### Tuning the lattice parameter c of MgCd4HgSe6 (Cm) by share of Se replaced by S

The target is a lattice parameter c of 9.846 Å for MgCd4HgSe6 (Cm), with a tolerance of 0.020 Å. The setting varied is share of Se replaced by S, and each point is calculated with AM05 in SIESTA 5.4.2. Calculations are available only at 0, 33.3, 50, 83.3 and 100 %.

A first calculation at 0 % returns 10.294 Å. Since the first run, at the extreme setting, came out too high, the search can only move in one direction. 33.3 % comes next and gives 10.144 Å. By a linear estimate, the target lies at about 99 %. The next run uses 100 %, the nearest available, and gives 9.833 Å. This meets the target within the tolerance, which ends the search.